## Finding a crystal with a wanted formation energy among crystals of space group P3m1 that contain carbon

Which of 10 crystals of space group P3m1 that contain carbon has a formation energy of -0.461 eV/atom, within 0.050 eV/atom? The formation energy is calculated with PBEsol in Quantum ESPRESSO, one candidate at a time.

Earlier calculations supply the volume per atom for all candidates, which are listed here.

```
candidate   volume per atom (Å³)
ZrGeC2                      14.1
Nb2VCN2                     10.1
Zr2TaC2N                    11.8
Zr3Ta2CrC6                  11.3
Si4SnC5                     11.4
Ta2NbCN2                    10.8
V3Ga2WC2                    11.9
Ge7C                        20.0
HfCrCN                      10.0
Si2Ge2PbC                   18.1
```

Earlier results for crystals of space group P3m1 that contain carbon link volume per atom and formation energy: where the volume per atom is larger, the formation energy is mostly higher. This rule guides the search.

Calculated first, ZrGeC2 gives a formation energy of 0.249 eV/atom. That is too high, so a crystal with a smaller volume per atom comes next: HfCrCN, with 10.0 Å³. It gives -0.529 eV/atom. A linear estimate puts the target near a volume per atom of 10.4 Å³, so Nb2VCN2, the nearest remaining at 10.1 Å³, comes next. The result is -0.973 eV/atom. The result for Nb2VCN2 moved away from the target, against the rule of thumb, so volume per atom is not all that counts. The search goes on. Since the value is too low, V3Ga2WC2 follows, with its larger volume per atom of 11.9 Å³. The result is -0.464 eV/atom. It is therefore the crystal that was sought, and no further candidates need checking.